This section reports on a search among 14 crystals that contain zinc for one with a density of 4.367 g/cm³, with a tolerance of 0.090 g/cm³. Each candidate is calculated in turn with PBE in the unnamed code. The known values of mean atomic mass for the candidates are collected in the table below.

| candidate | mean atomic mass (u) |
|---|---|
| ZnAl (rock salt) | 46.18 |
| ZnBe4Te (P3) | 38.17 |
| ZnGe3 (P-6m2) | 70.82 |
| Zn2SnO (P-6m2) | 66.37 |
| ZnSe7 (Cmmm) | 77.27 |
| Mg2ZnS3 (Cmc2_1) | 35.03 |
| ZnSnP2 (I-42d) | 61.51 |
| ZnCd2Se3 (I-4m2) | 87.85 |
| Zn2CdSe3 (I4/mmm) | 80.01 |
| ZnCd2S3 (I-4m2) | 64.40 |
| ZnBe4Se (Immm) | 30.07 |
| Zn2H (P6/mmm) | 43.92 |
| LiZn3F2 (R-3m) | 40.18 |
| Zn2Si3N (P4/mmm) | 38.17 |

The choice among the candidates draws on earlier results for crystals that contain zinc, in which those with a higher mean atomic mass mostly also have a higher density.

The search started from ZnCd2S3, for which the calculated density is 4.467 g/cm³. As the value is too high, the search moved to a lower mean atomic mass, taking ZnSnP2 (61.51 u). The outcome was 4.395 g/cm³. As this agrees with the target of 4.367 g/cm³, the crystal in question is the one sought, found after two runs.